## Finding the pressure at which Al3GaSb4 (P-43m) reaches a target band gap

The task is to tune the pressure for Al3GaSb4 (P-43m) until its band gap is 0.50 eV, give or take 0.01 eV. Each run is a PBE calculation in GPAW. Only 0, 1.5, 3 and 6 GPa can be used as settings.

We start at 0 GPa. The result is 0.44 eV.

As the first run was made at an end of the range and fell short, there is just one direction left to explore. Trying 3 GPa gives 0.55 eV.

The linear estimate from the last two runs is about 1.6 GPa. We take 1.5 GPa, the closest available setting. The result is 0.50 eV.

That is close enough to 0.50 eV. We stop here.

Below are all the runs from above. They appear in the order in which they were made.

```
pressure (GPa)	band gap (eV)
0	0.44
3	0.55
1.5	0.50
```